At which biaxial strain in the (001) plane does Zr2CoNiSi4 (Pm) have a mean nearest-neighbour distance of 2.3924 Å, to within 0.0007 Å? Calculations with PBEsol in VASP 6.6.1 are used to answer this. For now, the runs are limited to the settings -0.75, 0, +0.75 and +1.5 %.

Starting at 0 %, the calculation gives 2.3876 Å. Our value at this stage is too low, and stretching a crystal usually moves its atoms apart. The next setting is therefore +0.75 %, with a result of 2.3920 Å. This lies within the tolerance, so the search ends here.